### Control of the density of Ni3PtSi3Ge (Pm) through the biaxial strain in the (010) plane

Calculations with VASP at the PBEsol level were used to find the biaxial strain in the (010) plane for which the density of Ni3PtSi3Ge (Pm) lies within 0.010 g/cm³ of 8.352 g/cm³. Only a fixed set of settings could be run, namely -1.2, 0, +1.2 and +2.4 %.

The starting point was 0 %, where the value came out as 8.463 g/cm³. The last result was too high, and because stretching a crystal usually lowers its density, the following run used +1.2 %. It returned 8.396 g/cm³. From a straight line through the previous two runs, I estimated about +2.0 %. The nearest setting available was +2.4 %, where the value came out as 8.351 g/cm³. This falls within the tolerance, and the search was complete.